The task is to find the biaxial strain in the (001) plane at which LaNbO4 (I4_1/a) has a strain normal to the plane of −1.17 %, within 0.30 %, using MACE-MPA-0 in MACE. The choice is limited to -3, -1.5, +1.5 and +3 %, since runs are possible only there.

The first run, at −1.5 %, gives 1.46 %.

The value so far is too high. Since a crystal that is stretched in a plane usually gets thinner across it, the next setting is +3 %, which gives −2.51 %.

Through the last two results, a straight line meets the target at about +1.5 %, so the next run is at +1.5 %. It gives −1.31 %.

That is close enough to −1.17 %. The search needed three runs in all.